## Which thickness of a film with (11-20) faces brings CdTe (wurtzite) to the wanted ionisation energy?

Our target is an ionisation energy of 5.36 eV for CdTe (wurtzite), within 0.01 eV. We vary the thickness of a film with (11-20) faces and calculate each setting with PBE+D3(BJ) in GPAW. We relax the crystal structures with PBE before these calculations. At present the workflow accepts just the settings 4.7, 7, 9.4 and 11.7 Å.

At 9.4 Å, the first calculation yields 5.42 eV. Too high so far. To learn which way to go, we add a run at 4.7 Å, which gives 5.51 eV. That step moves away from the target. We therefore try 11.7 Å, on the other side, and get 5.36 eV. This lies within the tolerance, and the search closes after three runs.